This section finds the share of Ti replaced by Sc that gives TiB2 (P6/mmm) a density of states near the Fermi level of 0.204 states/eV per atom. The tolerance is 0.009 states/eV per atom. PBEsol calculations in CP2K are used. Runs are possible only at 0, 33.3, 66.7 and 100 %.

The first run, at 100 %, gives 0.299 states/eV per atom. The search started at an end of the range. That result is too high. The remaining settings all lie on one side. We run 33.3 % next and obtain 0.199 states/eV per atom. This value is within the tolerance of the target. The search took two runs in total. For exactly 0.204 states/eV per atom, interpolation between runs gives a setting of about 36.6 %.